### Selecting among point defects in crystals that contain zinc by change in volume per atom

Which of 11 point defects in crystals that contain zinc has a change in volume per atom of 3.934 %, within 0.200 %? Calculations in GPAW with PBE answer this, one candidate after another. The table below gives the distance to the site's neighbours for each candidate. These values come from earlier calculations.

```
candidate   crystal structure                      defect  mean distance to neighbours (Å)
Zn2TeSe                  P3m1   P-doped, cell of 36 atoms                           2.3447
Cu2ZnSnSe4              I-42m  Ag-doped, cell of 32 atoms                           2.6176
MgZn3Cd2O6               P3m1  Ag-doped, cell of 36 atoms                           2.2680
ZnHgTeSe                 Pmm2  As-doped, cell of 32 atoms                           2.5184
MgZn5S6                  P3m1   I-doped, cell of 36 atoms                           2.8623
Zn5CdO6                  P3m1  Cu-doped, cell of 36 atoms                           2.0253
Zn6SeS5                  P3m1  Ga-doped, cell of 36 atoms                           2.5046
Zn2GeSnN4                  Pc                     12.5% C                           2.0662
Ca2ZnGe3H2                 Pm  Rb-doped, cell of 32 atoms                           2.6613
ZnCu2GeSe4              I-42m  Hg-doped, cell of 32 atoms                           2.6690
Zn3Cd2S5                  R3m  Tl-doped, cell of 30 atoms                           2.6911
```

Earlier results for point defects in crystals that contain zinc show a pattern. Those with a larger distance to the site's neighbours mostly have a larger change in volume per atom. This guides our choice among them.

The first crystal tried is Ag-doped MgZn3Cd2O6. The result is 1.647 %. Since the result is too low, the next candidate has a larger distance to the site's neighbours. It is Ag-doped Cu2ZnSnSe4, whose distance to the site's neighbours is 2.6176 Å. The calculation gives 1.574 %. With Ag-doped Cu2ZnSnSe4, the value moved the wrong way. The rule of thumb does not hold here. The distance to the site's neighbours alone does not decide the result. We continue. Since the result is too low, the next candidate has a larger distance to the site's neighbours. It is I-doped MgZn5S6, whose distance to the site's neighbours is 2.8623 Å. The calculation gives 3.906 %. The value meets the target of 3.934 %. The search ends with this crystal.